The question addressed here is which of 12 crystals that contain ruthenium has a formation energy of -1.8106 eV/atom, within 0.0900 eV/atom. The formation energy is calculated for one candidate at a time with PBE in SIESTA 5.4.2. For each candidate the mean nearest-neighbour distance is known from prior calculations, as set out below.

| candidate | structure | mean nearest-neighbour distance (Å) |
|---|---|---|
| AgRu | WC type | 2.7530 |
| NbCoRu2 | P4/mmm | 2.7000 |
| TiV4RuW2O20 | Pm | 1.7613 |
| BaSr2Ru3O9 | P4/mmm | 2.1518 |
| RuSi2 | fluorite | 2.4720 |
| Lu2Co5RuB4 | Cmmm | 2.2153 |
| Sr2RuS2O2 | I4/mmm | 2.3731 |
| TaRu3N4 | P-3m1 | 2.0953 |
| NiRu | R-3m | 2.5542 |
| TaRu3 | R-3m | 2.7071 |
| Al2CoRu | P4mm | 2.5346 |
| ZrRuPb2O6 | P4/mmm | 2.1847 |

The choice of candidates rests on earlier findings for crystals that contain ruthenium, according to which their mean nearest-neighbour distances and formation energies mostly increase together. For Al2CoRu, the first candidate, the formation energy is found to be -0.6178 eV/atom. Since the value exceeds the target, the search turns to a crystal with a smaller mean nearest-neighbour distance, namely BaSr2Ru3O9 (2.1518 Å). The result is -1.9547 eV/atom. A linear estimate based on the last two calculations gives a mean nearest-neighbour distance of approximately 2.1931 Å. The search continues with ZrRuPb2O6, whose mean nearest-neighbour distance of 2.1847 Å is the nearest available, and obtains -1.8084 eV/atom. Accordingly, this is the crystal sought, and no further candidates need to be examined.